# A target density among crystals of three elements

Here 12 crystals of three elements are searched for a density of 5.623 g/cm³, within 0.200 g/cm³, with one candidate at a time calculated by MACE-MPA-0 in MACE.

Already known for each candidate is the mean atomic mass, given in the following table.

| candidate | mean atomic mass (u) |
|---|---|
| GaInSb2 (P3m1) | 107.02 |
| MnCdBi2 (P4/nmm) | 146.33 |
| ZrPbS3 (P4mm) | 78.92 |
| Ni6SiGe (P4/mmm) | 56.61 |
| Sn6SeS5 (P-3m1) | 79.29 |
| ZrTiGe (I4/mmm) | 70.57 |
| Si3CO8 (P1) | 18.69 |
| FeTeSe (Pmn2_1) | 87.47 |
| Mg4Zn3O7 (R3m) | 28.95 |
| NaLiO (P4/nmm) | 15.31 |
| Co2NiSi6 (C2/m) | 38.34 |
| Al2NiAg (R-3m) | 55.13 |

Among crystals of three elements, a higher mean atomic mass has mostly gone with a higher density in earlier results, and this guides the search.

Calculated first, Si3CO8 gives 2.110 g/cm³. With the result below the target, Sn6SeS5 is chosen for its higher mean atomic mass of 79.29 u. It gives 5.151 g/cm³. Taking a straight line through the last two results, a mean atomic mass of about 88.70 u should meet the target. This makes FeTeSe, at 87.47 u, the next choice, and it gives 7.784 g/cm³. The search ends here without a suitable crystal. Its guiding rule, applied to the results obtained so far, points to a mean atomic mass between 79.29 u and 87.47 u, yet no remaining candidate lies in this interval. Closest was Sn6SeS5, with 5.151 g/cm³.